For Mg6ZnO7 (R-3m), we are looking for the biaxial strain in the (0001) plane that gives a mean nearest-neighbour distance of 2.1194 Å within 0.0020 Å. Each run is a PET-MAD-S 1.6+D3(BJ) calculation in UPET 0.3.1. Runs are only possible at -1.2, 0, +1.2 and +2.4 %.

Starting from 0 %, we get 2.0923 Å. Our current value is too low, and stretching a crystal usually moves its atoms apart. That tells us which side to search, so the next setting was +1.2 %, giving 2.1063 Å.

From the last two points, a straight line hits the target at roughly +2.3 %. The closest setting on offer is +2.4 %, with a result of 2.1203 Å. That result falls inside the tolerance, which completes the search.